Target for GaCuSe2 (I-42d): a transverse strain of −0.6 %, within 0.1 %. I vary the strain along [100] under uniaxial stress and calculate each setting with HSE06 in the unnamed code. My calculations are restricted to -1.6, -0.8, +0.8 and +1.6 %, so the answer has to come from those runs.

Starting point: −0.8 %, giving 0.3 %. The last result is too high, and a crystal that is stretched in one direction usually shrinks across it. I therefore chose +0.8 % as the next setting. Result: −0.3 %.

Taking the last two points as a straight line puts the target at roughly +1.60 %, so I go to +1.6 %, the nearest setting. It gives −0.6 %. The result matches the target of −0.6 % closely enough, so I end the search.